This work finds, by PBE calculations with VASP, the strain along [001] under uniaxial stress for which the density of Ni2PdPtGe4 (Pm) equals 9.66 g/cm³ to within 0.01 g/cm³. We considered exclusively the values -3, -2, -1 and 0 %.

The first run, at 0 %, gives 9.60 g/cm³. Because stretching a crystal usually lowers its density, a result that is too low points to −1 % as the next setting. This run gives 9.63 g/cm³. Next comes −2 %, the setting closest to the linear estimate of about −2.0 %. It gives 9.66 g/cm³. Agreement with the target of 9.66 g/cm³ is within the tolerance, which concludes the search after three runs.

The complete sequence of calculations is summarized in the following table, in order of execution.

| strain (%) | density (g/cm³) |
|---|---|
| 0 | 9.60 |
| −1 | 9.63 |
| −2 | 9.66 |